### Search over biaxial strain in the (0001) plane for a target minimum direct gap in SiGe4SnN8 (R3m)

The search described below seeks the biaxial strain in the (0001) plane at which SiGe4SnN8 (R3m) has a minimum direct gap of 1.387 eV, within 0.010 eV, with every run done with revPBE in the unnamed plane-wave code. Runs are available at -1, -0.5, 0, +0.5 and +1 % and at no other settings, which means the setting in question can only be one of these.

Starting at 0 %, the calculation gives 1.297 eV.
This is too low, and since one run alone does not show which way to go, a second run is made at +0.5 %, giving 1.239 eV.
A straight line through the last two runs reaches the target at about -0.78 %, so the nearest available setting, -1 %, is taken next and gives 1.390 eV.
Since the value is within the tolerance, the search ends at this run, having used three runs in total.